On the pressure required for a given lattice parameter c of SiO2 (P3_121)

This section seeks the pressure that brings the lattice parameter c of SiO2 (P3_121) to 5.4612 Å within 0.0200 Å, using a series of PBEsol calculations in VASP 6.6.1. The set of settings at which calculations were possible is limited to 0, 5, 10 and 20 GPa.

At 10 GPa, the initial run yields 5.2269 Å. Given that the present result is too low, and given that pressure usually shortens the lattice parameters, the appropriate next setting is 0 GPa. It gives 5.4526 Å. This lies within the tolerance around the target of 5.4612 Å, and the search ends after two runs.